### Finding the biaxial strain in the (110) plane for a set volume per atom in AlAs (zinc blende)

Here, GFN1-xTB calculations in tblite 0.8.0 locate the biaxial strain in the (110) plane that gives AlAs (zinc blende) a volume per atom of 21.32 Å³ to within 0.04 Å³. Runs are possible at -1.6, -0.8, 0, +0.8 and +1.6 % only.

The search begins at 0 %, which yields 21.71 Å³.

The current value is too high. It is known that stretching a crystal usually gives it more volume. This points the search to −1.6 %, and the run there gives 21.32 Å³. This result is close enough to 21.32 Å³, and the search ends after two runs.